Which biaxial strain in the (001) plane gives ThGe2 (I4_1/amd) the wanted density

The question here is which biaxial strain in the (001) plane brings the density of ThGe2 (I4_1/amd) to 9.19 g/cm³, within 0.01 g/cm³. I ran SevenNet-0 in SevenNet to find it. The available runs cover -2.25, -1.5, -0.75 and 0 % and nothing in between.

I start at 0 % and get 8.99 g/cm³. At this point the value was too low, and it is known that stretching a crystal usually lowers its density. Following that, I tried −1.5 %, which gave 9.12 g/cm³. The linear estimate from the last two points is −2.31 %. I take −2.25 % as the nearest available setting. It gives 9.19 g/cm³. This result meets the target within the tolerance, and three runs were enough.